# Finding the biaxial strain in the (001) plane that gives LiHO (P4/nmm) a chosen minimum direct gap

The task is to find the biaxial strain in the (001) plane at which LiHO (P4/nmm) has a minimum direct gap of 4.47 eV, give or take 0.01 eV. We use PBE+D3(BJ) in PySCF and try one setting after another. Only -1, 0, +1 and +2 % are available as settings for the runs, and any answer must be chosen from among them.

A first run at +1 % gives us 4.38 eV. So far the result is too low. With only one point we do not know which way the setting should move, so a second run at 0 % follows, giving 4.42 eV. From a linear estimate based on the latest two runs, the target should be reached at about −1.2 %. We choose −1 % as the nearest setting and obtain 4.47 eV. The run at −1 % gives 4.47 eV, which meets the target, and the search ends here after three runs.